Among 12 crystals that contain tin, I looked for one with a band gap of 1.27 eV (within 0.10 eV), calculating the candidates one after another with PBE in CP2K 2026.2. The crystal structures were relaxed beforehand with r2SCAN.

Below are the candidates together with their mean atomic mass, which is known already.

| candidate | structure | mean atomic mass (u) |
|---|---|---|
| Zn2SiSnO6 | R3 | 37.35 |
| HfSi2SnO8 | Fmm2 | 40.11 |
| HfSnS4 | P-42_1m | 70.91 |
| Si6GeSnO16 | C2 | 25.66 |
| KSn2BiO6 | Fm-3m | 58.15 |
| Zn2GeSnO6 | C2/m | 41.81 |
| SiSn3O8 | C2/m | 42.68 |
| Ag2Au3Sn | C2/m | 154.23 |
| SiSn | P3m1 | 73.40 |
| InSn | P3m1 | 116.76 |
| Si5Ge5SnC | Pm | 52.86 |
| Cu4SnN4 | P-43m | 47.66 |

The choice of candidates is guided by earlier results for crystals that contain tin, in which a higher mean atomic mass has mostly gone together with a smaller band gap.

1. For the first candidate, SiSn, the calculated band gap is 0.40 eV.
2. That is too low, so the next candidate should have a mean atomic mass that is lower: Si5Ge5SnC, with 52.86 u. It gives 0.00 eV.
3. This is a step away from the target for Si5Ge5SnC, which the rule of thumb did not predict, so the mean atomic mass is not the whole story. The search continues with the remaining candidates. Being too low, this calls for a candidate with a mean atomic mass that is lower. Si6GeSnO16, at 25.66 u, gives 4.16 eV.
4. From a straight line through the last two points, the target should lie at a mean atomic mass of around 44.56 u. SiSn3O8, at 42.68 u, is the closest of those left and gives 1.24 eV.

That matches the target of 1.27 eV, and the search ends after four runs.